Finding a target minimum direct gap among crystals of space group Pm that contain selenium

Which of 11 crystals of space group Pm that contain selenium has a minimum direct gap of 0.49 eV, within 0.03 eV? We calculate the minimum direct gap one candidate at a time with PBE+D3(BJ) in GPAW. The table below lists the formation energy for each candidate, taken from earlier calculations.

```
candidate,formation energy (eV/atom)
Ta2Re2Se3S5,-0.8822
Sb4Te3Se3,-0.1745
Ga8Te3Se3S2,-0.4863
Al8Te2Se5S,-0.5682
Ga8Te2Se5S,-0.5013
Mo4TeSeS6,-0.8625
In8Te2Se5S,-0.4324
Mo4Te3Se2S3,-0.6480
W3MoSe3S5,-0.8324
GeSn3Se3S5,-0.4130
Mo4SeS7,-0.9755
```

Earlier results on crystals of space group Pm that contain selenium guide the search. In that group, crystals whose formation energy is higher mostly have a smaller minimum direct gap. First we compute Ta2Re2Se3S5 and find a minimum direct gap of 1.24 eV. Too high, so we turn to a higher formation energy and pick GeSn3Se3S5 (-0.4130 eV/atom). The result is 0.56 eV. We need a higher formation energy and take Sb4Te3Se3, with -0.1745 eV/atom. It returns 0.49 eV. That matches the target 0.49 eV within the tolerance, and the search stops at this crystal after three runs.